Among 9 crystals with the cubic perovskite structure, we search for one with a shear modulus of 113 GPa within 4 GPa, calculating each candidate separately with SCAN in VASP. Earlier calculations provide the volume per atom of each candidate, as listed below.

```
candidate  volume per atom (Å³)
PbZrO3                   14.340
MgTiO3                   11.059
CsHgCl3                  29.958
CsPbCl3                  35.769
CsCuCl3                  23.774
PbTiO3                   12.169
SrZrO3                   14.237
CsCaCl3                  31.237
ZrSnO3                   14.208
```

Among crystals with the cubic perovskite structure, a larger volume per atom has mostly come with a lower shear modulus in earlier results. The search used this to decide which candidate to try.

We start with PbZrO3, which gives a shear modulus of 86 GPa. Since the value is too low, the next candidate is PbTiO3, with a smaller volume per atom of 12.169 Å³. Its result is 112 GPa. The result matches the target of 113 GPa within the tolerance, so this crystal is the one sought.